Task for Hf3TeS5 (single layer): tune the biaxial strain in its plane until the mean nearest-neighbour distance hits 2.592 Å, within 0.002 Å. All runs use PET-OMat-S+D3(BJ) in UPET 0.3.1. The setup allows runs at 0, +1.5, +3 and +6 % and at no other settings.

The run at 0 % gives 2.574 Å. The current value is too low. Because stretching a crystal usually moves its atoms apart, the search continues with +3 % and gets 2.593 Å. The result falls within the tolerance, and the search ends.